We want to find, among 13 crystals of space group F-43m, one with a maximum atomic spin moment of 3.6 μB, give or take 0.1 μB. Candidates are calculated one after another with PBEsol in FLEUR. The crystal structures were relaxed beforehand with PBE.

Earlier calculations provide the density of states near the Fermi level for every candidate, shown here.

\begin{tabular}{lr}
\hline
candidate & DOS within 0.2 eV of the Fermi level (states/eV per atom) \\
\hline
MnGaNiPt & 0.6 \\
FeCoPt2 & 1.1 \\
GaNiPtRe & 1.2 \\
FeCoPd2 & 1.0 \\
GaFeNiPt & 1.0 \\
MnCoNiGe & 0.9 \\
GdAgHgPt & 0.6 \\
FeCoNi2 & 1.2 \\
CoNi2Pd & 1.4 \\
AlNiCuRu & 1.2 \\
MnCoNiSi & 0.9 \\
CoNi2Mo & 1.2 \\
AlCu2Mo & 0.9 \\
\hline
\end{tabular}

Previous results for crystals of space group F-43m point to a trend: a higher density of states near the Fermi level mostly comes with a smaller maximum atomic spin moment. The search follows this trend.

The search begins with AlCu2Mo, giving 0.8 μB. The value falls short of the target, which points to a lower density of states near the Fermi level. The next candidate is MnGaNiPt, with 0.6 states/eV per atom, giving 3.6 μB. The result meets the target of 3.6 μB, so this is the crystal we wanted.